**Biaxial strain in the (001) plane required for a chosen density in Sc2SiGe (Amm2)**

We looked for the biaxial strain in the (001) plane that brings the density of Sc2SiGe (Amm2) to 4.21 g/cm³ (tolerance 0.01 g/cm³), calculating with MACE-MPA-0 in MACE. Calculations can only be run at the following settings: -0.5, 0, +0.5 and +1 %.

The first run, at 0 %, gives 4.25 g/cm³. The value so far is too high. Since stretching a crystal usually lowers its density, the next run uses +1 %, which gives 4.18 g/cm³. The last two points, joined by a straight line, meet the target at about +0.57 %. We used +0.5 %, the nearest setting, which gives 4.21 g/cm³. That meets the tolerance, and the search finishes after three runs.